The question is which of 8 films that contain antimony has a work function of 3.78 eV, within 0.04 eV. The work function is calculated one candidate at a time with WC in SIESTA 5.4.2.

The mean nearest-neighbour distance of each candidate is known from earlier calculations. The values are listed below.

```
candidate        crystal structure                     film  mean nearest-neighbour distance (Å)
CaSb2(010)                  P2_1/m                   10.7 Å                               3.0610
LiPd2Sb(110)               Heusler                    9.0 Å                               2.6589
LuScBiSb(11-20)                R3m                    8.6 Å                               2.9074
MgGeSb2(11-20)                P3m1                    6.6 Å                               2.6815
La2Sb(100)                  I4/mmm                    6.9 Å                               3.2821
Sn2Sb2Se5(010)                  Cm                    8.9 Å                               2.7787
Sn2SbCl(11-20)                R-3m                    6.7 Å                               2.9483
In5Bi3Sb2(100)                   –  12 Å, Sb at the surface                               3.0792
```

For films that contain antimony, earlier results link the mean nearest-neighbour distance and the work function. Where the mean nearest-neighbour distance is larger, the work function is mostly smaller. This guides the selection. First, La2Sb(100) is calculated. The result is 2.16 eV. The result falls short of the target. So we choose LuScBiSb(11-20), whose mean nearest-neighbour distance is smaller at 2.9074 Å. Its result is 3.89 eV. The target is estimated at a mean nearest-neighbour distance of about 2.9312 Å by a straight line through the last two points, and Sn2SbCl(11-20), with 2.9483 Å, is the closest remaining choice. It gives 4.15 eV. Against the trend, Sn2SbCl(11-20) gives a result further from the target. The search goes on, with mean nearest-neighbour distance as a guide but not a rule. We are too high, which points to a crystal with a larger mean nearest-neighbour distance. With 3.0610 Å, CaSb2(010) fits, and it gives 3.79 eV. This crystal fulfils the target of 3.78 eV. The search is complete.